# Searching over the share of Nb replaced by V for a wanted lattice parameter c of TaNbC (P3m1)

Which share of Nb replaced by V gives TaNbC (P3m1) a lattice parameter c of 4.8889 Å? A result within 0.0020 Å counts as a hit. Runs are made with PET-OMAD-S in UPET 0.3.1. The calculations can be done only at 0, 11.11, 16.67 and 25 %.

The first run is at 0 %. It gives 4.9290 Å. The first run was made at an extreme setting. Its result was too high. That leaves only the settings on one side. The next choice is 11.11 %, which gives 4.9123 Å.

A linear estimate from the last two runs points to about 26.7 %. We take the nearest setting, 25 %. The result is 4.8887 Å. This result matches 4.8889 Å within the tolerance. So the search is complete.